Task: find the pressure at which InCuO2 (R-3m) has a minimum direct gap of 1.32 eV (tolerance 0.01 eV). Method: r2SCAN, in VASP. Structural relaxation was done separately, with PBEsol. Only the settings 0, 1.5, 3 and 6 GPa are available for calculation.

The first run is at 0 GPa and gives 1.22 eV. Since the first run already sat at an end of the range and came out too low, every remaining candidate lies on one side of it. Next: 1.5 GPa. Result: 1.28 eV. Estimate (straight line, last two runs): 2.5 GPa. Available setting closest to it: 3 GPa, with 1.32 eV. The target is 1.32 eV, and this result is within the tolerance. Total: three runs.